Let us find, among 12 crystals of space group Cm that contain nitrogen, one whose density is 5.619 g/cm³ within 0.200 g/cm³. We calculate the candidates one by one with PET-OMat-S in UPET 0.3.1. Each candidate's mean atomic mass is known in advance and listed here.

```
candidate    mean atomic mass (u)
TaCr5N6                      43.7
Al2W3MoN6                    65.5
W5Mo3N8                      82.4
TaNb3VN5                     58.1
Sc2AlIn2BN6                  36.8
Sc3GaInN5                    38.9
LuScC3N6                     30.9
Sc5AlInN7                    33.2
Sc3Al2InN6                   32.3
Ga6PN5                       43.3
In2B3P2N3                    36.6
Sc2GaIn3N6                   49.0
```

To choose the next candidate, we use a trend from earlier results for crystals of space group Cm that contain nitrogen: where the mean atomic mass is higher, the density is mostly higher too. First up is TaNb3VN5, with a result of 9.077 g/cm³. Since the result exceeds the target, the next candidate has a lower mean atomic mass. This is Sc3GaInN5 (38.9 u), which gives 5.612 g/cm³. This is within the tolerance. The answer is Sc3GaInN5, with 5.612 g/cm³, found after two runs.